### Control of volume per atom in InP (zinc blende) by biaxial strain in the (111) plane

For InP (zinc blende), the biaxial strain in the (111) plane is sought at which the volume per atom equals 26.050 Å³ to within 0.050 Å³. Each run uses r2SCAN in GPAW. The available settings are limited to -1, 0, +1 and +2 %.

A first calculation at 0 % gives 25.660 Å³.

So far the value is too low. The next setting, +1 %, is chosen on the side indicated by the fact that stretching a crystal usually gives it more volume, and it gives 26.026 Å³.

The target value 26.050 Å³ is reached within the tolerance, which ends the search.